The aim is a density of 5.52 g/cm³ for YSc2InO6 (R32), within 0.02 g/cm³, and the setting to vary is the pressure. Each run is a PBEsol calculation in VASP 6.6.1. For this question I work with the settings 0, 4, 8 and 16 GPa only, because those are the ones at which a run can be done.

My first calculation is at 0 GPa. It gives 5.27 g/cm³. So far the result is too low, and I know that pressure raises the density. That points me to 4 GPa. It gives 5.40 g/cm³. A straight line through the last two runs reaches the target at about 7.7 GPa. The nearest setting available is 8 GPa, which gives 5.52 g/cm³. This is near enough to 5.52 g/cm³, and the search is finished.